**Effect of strain along [110] under uniaxial stress on the density of Ca3PbO (Pm-3m)**

Calculations with PBEsol in Quantum ESPRESSO locate the strain along [110] under uniaxial stress that brings the density of Ca3PbO (Pm-3m) to 5.131 g/cm³, within 0.005 g/cm³. The computed data cover only the settings -1, 0, +1 and +2 %.

Initially, at 0 %, the value is 5.167 g/cm³.

With the current value too high, the search moves to +1 %, because stretching a crystal usually lowers its density. This setting gives 5.133 g/cm³.

As this lies within the tolerance, no further runs are needed. The search took two runs.